**A survey of crystals that contain magnesium in search of a wanted band gap**

The question here is which of 10 crystals that contain magnesium has a band gap of 4.94 eV, within 0.20 eV. The band gap is calculated with LDA in Quantum ESPRESSO, one candidate at a time. These calculations start from structures previously relaxed with PBEsol. Below we list the mean atomic mass of all candidates, which is already known.

| candidate | structure | mean atomic mass (u) |
|---|---|---|
| SrMg2Tl | P4/mmm | 85.2 |
| Mg2SiO4 | spinel | 20.1 |
| MgCuO2 | P3m1 | 30.0 |
| MgNiTe4 | P2_1/c | 98.9 |
| MgGeN2 | I-42d | 31.2 |
| SrMg2N2 | P4mm | 32.8 |
| KMgAs | P4/nmm | 46.1 |
| MgMn6InC2 | Fm-3m | 49.3 |
| MgCdS2 | P3m1 | 50.2 |
| MgGeO3 | R-3 | 29.0 |

Earlier results for crystals that contain magnesium show that those with a higher mean atomic mass mostly have a smaller band gap. This guides the choice of the next candidate. A first calculation for SrMg2Tl yields a band gap of 0.00 eV. Since the result is too low, we move to Mg2SiO4, whose mean atomic mass of 20.1 u is lower. Its result is 4.99 eV. It matches the target of 4.94 eV, and the search stops with this crystal.